### Search for the strain along [11-20] under uniaxial stress at which GaMo2C (P6_3/mmc) reaches a set density

The question is at which strain along [11-20] under uniaxial stress the density of GaMo2C (P6_3/mmc) reaches 8.762 g/cm³, within 0.004 g/cm³. I answer it with PBEsol calculations in GPAW 26.7.0. I can run the calculations only at the following settings: -0.75, 0, +0.75 and +1.5 %.

The first run, at 0 %, gives 8.734 g/cm³. The last run left the value too low. Given that stretching a crystal usually lowers its density, the next setting should be -0.75 %. With it I get 8.765 g/cm³. This is close enough to 8.762 g/cm³, so no further run is needed.